### Screening of crystals of space group Pmm2 for a target effective electron mass

The effective electron mass of 10 crystals of space group Pmm2 is computed candidate by candidate at the PBEsol level in VASP until a value of 0.32 mₑ within 0.01 mₑ is obtained.

Below, the candidates are given with the minimum direct gap known from earlier calculations.

| candidate | minimum direct gap (eV) |
|---|---|
| Mg3ZnSeS3 | 2.53 |
| Sr2ZrSnO6 | 2.96 |
| Mg8Te7Se | 2.13 |
| CaZnAsI | 1.55 |
| NaZn2TlF6 | 4.29 |
| ScHf2AuO6 | 1.81 |
| CaHgAsI | 1.52 |
| Zn6Te2SeS3 | 1.08 |
| CaCdAsI | 1.38 |
| Ga5BAs6 | 0.51 |

Among crystals of space group Pmm2, a larger effective electron mass has mostly been found together with a larger minimum direct gap in earlier work. The selection is guided accordingly.

A value of 0.12 mₑ is obtained for Zn6Te2SeS3, the first candidate.

A larger minimum direct gap is sought next because the value is too low, and Mg3ZnSeS3, with a minimum direct gap of 2.53 eV, gives 0.22 mₑ.

Taking a straight line through the preceding two results, a minimum direct gap near 3.98 eV is predicted. Among the remaining crystals, NaZn2TlF6 (4.29 eV) is nearest and yields 0.62 mₑ.

Linear estimation based on the last two results indicates a minimum direct gap of roughly 2.97 eV. The candidate nearest to this, Sr2ZrSnO6 at 2.96 eV, results in 0.32 mₑ.

This crystal is therefore the one sought, and the search was ended after four runs.